A search among films that contain boron for a given surface energy

Which of 10 films that contain boron reaches a surface energy of 1.81 J/m² within 0.07 J/m²? We answer this by calculating each candidate in turn with PET-OMAD-S+D3(BJ) in UPET 0.3.1.

Earlier calculations give the mean nearest-neighbour distance of each candidate, as the table lists.

```
candidate         crystal structure    film  mean nearest-neighbour distance (Å)
Sr2MgB2S6(100)                 C2/m   4.8 Å                               2.0772
BAs(110)                zinc blende   5.1 Å                               2.0219
B3SbAs2(11-20)                 P3m1   7.0 Å                               2.0495
Ga2BSbAs2(11-20)               P3m1   7.8 Å                               2.2583
LiBO2(110)                    I-42d   8.9 Å                               1.5494
BP(110)                 zinc blende   6.4 Å                               1.8971
AlBN2(010)                   Pmc2_1  10.0 Å                               1.6493
AlB2N3(100)                    Imm2   4.1 Å                               1.5425
GaBPN(11-20)                    R3m   9.6 Å                               1.7151
AlB2P3(11-20)                  P3m1   6.8 Å                               1.9833
```

The search draws on earlier results for films that contain boron, in which the surface energy is mostly lower where the mean nearest-neighbour distance is larger.

1. For BAs(110), the first candidate, we obtain a surface energy of 2.02 J/m².
2. Too high. The next candidate, Sr2MgB2S6(100), has a larger mean nearest-neighbour distance (2.0772 Å) and yields 0.77 J/m².
3. A linear estimate from the last two results suggests a mean nearest-neighbour distance of about 2.0312 Å. Among those left, B3SbAs2(11-20) is nearest, at 2.0495 Å. Its result is 1.77 J/m².

The calculation on B3SbAs2(11-20) gives 1.77 J/m², which meets the target of 1.81 J/m². The search ends after three runs.